We have been determining, by calculation with PBE in VASP 6.6.1, which strain along [11-20] under uniaxial stress gives Al2Ga3Sb5 (R3m) a volume per atom of 29.9 Å³ to within 0.1 Å³. The set of settings we were able to run comprises -1.5, 0, +1.5 and +3 % and nothing else.

Our starting point was 0 %, where the calculation gave 30.1 Å³.

The value obtained so far was too high, and since stretching a crystal usually gives it more volume, the search moved to −1.5 %, which gave 29.9 Å³. That is close enough to the target of 29.9 Å³, and no further runs were needed.